### Which strain along [100] under uniaxial stress gives WMoO6 (Pmm2) the mean nearest-neighbour distance we want?

For WMoO6 (Pmm2), which strain along [100] under uniaxial stress gives a mean nearest-neighbour distance of 1.8080 Å, within 0.0010 Å? I find out by running PBE calculations in GPAW. I can only run the calculations at -1.5, 0, +1.5 and +3 %, so the answer must be picked from these settings.

I begin with +3 %, which yields 1.8279 Å.

With the value too high, I look at what we know: stretching a crystal usually moves its atoms apart. This points me to 0 %, and that run gives 1.8144 Å.

I fit a straight line to the last two runs and read off about -1.4 %. The run at -1.5 %, the nearest available setting, gives 1.8079 Å.

This is within the tolerance of the target, so I stop here after three runs.

Here are all of these runs in one table, in the order I carried them out.

| strain (%) | mean nearest-neighbour distance (Å) |
|---|---|
| 3 | 1.8279 |
| 0 | 1.8144 |
| -1.5 | 1.8079 |